Which of 13 crystals that contain antimony has an elastic constant C11 of 208.08 GPa, within 4.00 GPa? The elastic constant C11 was calculated with PET-OMAD-S in UPET 0.3.1, one candidate at a time. Previous calculations already provide the volume per atom for all candidates. They are collected in the table.

| candidate | structure | volume per atom (Å³) |
|---|---|---|
| Zn3Sb | Cu3Au type | 17.968 |
| InBSbN | R3m | 17.007 |
| BaNbAg2Sb4 | P4mm | 24.726 |
| Al4SbAsN2 | P-42m | 16.532 |
| V6SbN2 | P312 | 13.032 |
| KSbO3 | R-3 | 15.473 |
| SnSb | rock salt | 28.124 |
| Ga6Sb2AsP3 | P3m1 | 23.145 |
| LiSb | P4/mmm | 20.969 |
| SbSe3 | P4/mmm | 23.481 |
| CaCd2Sb2 | P-3m1 | 27.828 |
| CsCdSb | P4/nmm | 35.264 |
| GaInSbN | P3m1 | 21.428 |

Among crystals that contain antimony, a larger volume per atom has mostly gone with a lower elastic constant C11 in earlier results, and the search uses this. A first calculation for LiSb yields an elastic constant C11 of 105.43 GPa. Since the value is too low, the next candidate should have a smaller volume per atom. That is V6SbN2, at 13.032 Å³, and it yields 209.42 GPa. This crystal meets the target of 208.08 GPa and is the one we wanted. The search took two runs.